# Finding the strain along [0001] under uniaxial stress that gives FeSbO3 (R3m) a chosen transverse strain

My aim was to find the strain along [0001] under uniaxial stress for which the transverse strain of FeSbO3 (R3m) comes to -0.127 % with an accuracy of 0.010 %. I did this with SevenNet-l3i5 in SevenNet. Runs were possible only at -1.5, -0.75, +0.75 and +1.5 %, so I had to choose from these values.

For a starting point I chose -0.75 %. This gave 0.071 %.

Because a crystal that is stretched in one direction usually shrinks across it, and my value was too high, I tried +1.5 % next and obtained -0.125 %.

Because this result is within the tolerance of the target, I did not need any further runs.